Which pressure gives AlGaInN3 (P3m1) the wanted volume per atom

The question is at which pressure the volume per atom of AlGaInN3 (P3m1) reaches 12.61 Å³, within 0.02 Å³. I answered it with PBE calculations in Quantum ESPRESSO 7.5. Runs are possible only at 0, 1.5, 3 and 6 GPa.

The first setting is 0 GPa. The result is 12.73 Å³. The value so far is too high. Since pressure lowers the volume per atom, the next run was 3 GPa, which gave 12.50 Å³. A straight line through the last two runs reaches the target at about 1.6 GPa. The nearest available setting is 1.5 GPa, which gives 12.62 Å³. This lies within the tolerance of the target, which ends the search.

The runs above, in the order they were done:

| pressure (GPa) | volume per atom (Å³) |
|---|---|
| 0 | 12.73 |
| 3 | 12.50 |
| 1.5 | 12.62 |